## Finding the biaxial strain in the (110) plane at which TaC (rock salt) reaches a target volume per atom

The task is to find the biaxial strain in the (110) plane at which TaC (rock salt) has a volume per atom of 10.791 Å³, to within 0.010 Å³. Calculations with HSE06, performed in the unnamed code, provide the answer. Calculations can be carried out only at the following settings: -1.5, -1, -0.5 and 0 %.

Starting at 0 %, the value comes out as 11.010 Å³.

Because the current value is too high and stretching a crystal usually gives it more volume, the setting is moved accordingly. The run at −0.5 % gives 10.936 Å³.

According to a straight line through the last two points, the target lies at roughly −1.48 %. At −1.5 %, the nearest available setting, the value is 10.785 Å³.

The result falls within the tolerance, and the search stops after three runs.